## Which of the crystals that contain lead had the wanted mean nearest-neighbour distance

Among 10 crystals that contain lead, one was sought with a mean nearest-neighbour distance of 2.720 Å, within 0.020 Å. The r2SCAN calculations, run in VASP, took one candidate at a time.

For each candidate, the mean atomic mass was known beforehand:

| candidate | structure | mean atomic mass (u) |
|---|---|---|
| TiFePbBiO6 | Imm2 | 62 |
| Cd5PbSe3S3 | P3m1 | 92 |
| InPd6Pb | P4/mmm | 120 |
| BaSr2Hf4PbO12 | P4/mmm | 71 |
| Zr2HfPb3S9 | P3m1 | 85 |
| CdHg3Pb2Te4Se2 | Cm | 150 |
| Nb6InPb | Pm-3 | 110 |
| Zn2SnPbAs4 | Ama2 | 95 |
| ZnSn2Pb2Te5 | P4mm | 136 |
| Hg3Pb2Te4Se | Imm2 | 161 |

Previous calculations on crystals that contain lead had shown a tendency for the mean nearest-neighbour distance to be larger when the mean atomic mass was higher. That tendency guided which candidate came next.

First came Cd5PbSe3S3, and its mean nearest-neighbour distance turned out to be 2.605 Å. The result fell short, so a crystal with a higher mean atomic mass came next. Nb6InPb, at 110 u, gave 2.734 Å. This was the crystal in question, since its value lay within the tolerance of the target.